The question here is at which biaxial strain in the plane normal to [111] the pressure of BAs (zinc blende) reaches 2.4 GPa, within 0.2 GPa. We answer it with PBE calculations in the unnamed plane-wave code. Runs can only be done at the following settings: -2.5, -2.08, -1.67, -1.25, -0.83, +0.42, +1.25, +1.67 and +2.08 %.

We start at -0.83 % and get 2.0 GPa. Running -2.08 % next gives 5.4 GPa. The choice of side comes from the fact that stretching a crystal lowers the pressure in it, and the value before it was too low.

The target sits between -2.08 % and -0.83 %, so we go to -1.25 % and get 3.1 GPa. Between the neighbouring settings -1.25 % and -0.83 %, the result passes 2.4 GPa, but neither run is close enough to count. The best we have is -0.83 %, with 2.0 GPa. If the result changed linearly between the two, the target would be reached at about -0.98 %.